## Screening crystals that contain lanthanum for a given maximum zone-centre phonon frequency without LO shift

The maximum zone-centre phonon frequency without LO shift of 12 crystals that contain lanthanum is calculated one candidate after another with MACE-MPA-0 in MACE, until one is within 30.0 cm⁻¹ of 614.6 cm⁻¹.

The table lists the mean atomic mass of the candidates, which is already available.

| candidate | structure | mean atomic mass (u) |
|---|---|---|
| LaYAl2O6 | R32 | 37.8 |
| La2GaInNi8 | P-6m2 | 77.7 |
| NaLaTi2O6 | Pmm2 | 35.4 |
| La7Co3 | P6_3mc | 114.9 |
| CsLaSn2O6 | I-42m | 60.5 |
| La3ScN | Pm-3m | 95.1 |
| NaLiLa2Hf4O12 | P1 | 60.7 |
| Cs2LaTa2O8 | P4/mmm | 68.8 |
| La2As | I4/mmm | 117.6 |
| LaLuO3 | C2/m | 72.4 |
| La2VPtO6 | P4/mmm | 62.0 |
| LaTiSe2N | I2_12_12_1 | 71.7 |

Earlier results for crystals that contain lanthanum show that those with a higher mean atomic mass mostly have a lower maximum zone-centre phonon frequency without LO shift. This was used to guide the choice.

1. Starting with LaYAl2O6, the calculated maximum zone-centre phonon frequency without LO shift is 730.5 cm⁻¹.
2. Because the result is too high, CsLaSn2O6 is calculated next, as its mean atomic mass of 60.5 u is higher. It gives 636.3 cm⁻¹.

Since the result agrees with 614.6 cm⁻¹, this crystal is the one that was looked for.